Using SevenNet-l3i5+D3(BJ) in SevenNet 0.13.0, we will calculate the Debye temperature of 14 crystals that contain mercury one by one until we find one at 169.85 K, allowing a deviation of 2.00 K. Earlier calculations give the volume per atom of each candidate, listed in the table below.

```
candidate          volume per atom (Å³)
ZnHgSeS (R3m)                      24.1
MgHgSe2 (P6_3mc)                   27.8
BaHgAsF (P4/nmm)                   23.0
ZnHg5S6 (Pm)                       24.8
CdHgTeSe (R3m)                     32.0
Cd3Hg3Se5S (P3m1)                  28.6
MgCd2HgS4 (Cm)                     24.7
ZnHgSe2 (P6_3mc)                   26.0
Hg3BiSbS2Cl8 (Cm)                  26.6
MgHgS2 (P3m1)                      24.1
MgCd2HgSe4 (Cm)                    28.3
ZnHgS2 (P3m1)                      22.6
Zn3HgTe4 (P3m1)                    29.9
CdHgS2 (P3m1)                      25.7
```

What do earlier results for crystals that contain mercury tell us? Mostly, a larger volume per atom goes together with a lower Debye temperature, and we will let this guide the choice.

To start, we calculate Hg3BiSbS2Cl8 and obtain 149.25 K.

Because the result is too low, we choose ZnHgSeS, whose volume per atom of 24.1 Å³ is smaller. Its result is 170.15 K.

This crystal matches the target, which ends the search after two runs.